Which of 10 point defects in crystals that contain nitrogen has a change in volume per atom of 1.7 %, within 0.1 %? To answer this, the candidates are calculated one at a time with PBEsol in VASP.

The table below lists the distance to the site's neighbours of each candidate. These values come from earlier calculations.

```
candidate  crystal structure                      defect  mean distance to neighbours (Å)
W2Mo3N5                P-6m2                      25% Hf                            2.284
Hf2Ti2CN3             P4/mmm   B-doped, cell of 32 atoms                            2.223
GaInN2                   R3m  Sn-doped, cell of 28 atoms                            2.070
Hf4C3N                 Pm-3m                     6.25% Y                            2.369
Sc2AlInN4               P2/m  Sn-doped, cell of 32 atoms                            2.229
MoN                   P6_3mc  In-doped, cell of 32 atoms                            2.275
AlGaPN                    Pm  Ge-doped, cell of 32 atoms                            2.400
YSc2N3                  Immm  Ga-doped, cell of 30 atoms                            2.305
HfTaNb2N4               P3m1   S-doped, cell of 32 atoms                            2.348
Nb2VCN2                P-6m2  Bi-doped, cell of 24 atoms                            2.356
```

Earlier results for point defects in crystals that contain nitrogen show that those with a larger distance to the site's neighbours mostly have a larger change in volume per atom. This guides the choice.

The search starts with B-doped Hf2Ti2CN3. It gives 0.6 %.

This falls short of the target. The next crystal, In-doped MoN, has a larger distance to the site's neighbours of 2.275 Å. Its result is 1.7 %.

This is the crystal that was looked for. The search ends here.